Exercise: the lattice parameter b of ZrGeO4 (Cmmm) as a function of the pressure

Problem: at which pressure does the lattice parameter b of ZrGeO4 (Cmmm) reach 6.6962 Å, within 0.0040 Å? We answer this with PBEsol calculations in CP2K 2026.2. Calculations are available only at the following settings: 0, 1.5, 3, 4.5 and 6 GPa.

At 0 GPa, the first result is 6.7170 Å.
So far the result is too high. We know that pressure usually shortens the lattice parameters. Following that, the next run uses 1.5 GPa and yields 6.6979 Å.
That value lies close enough to the target of 6.6962 Å, and the search stops after two runs.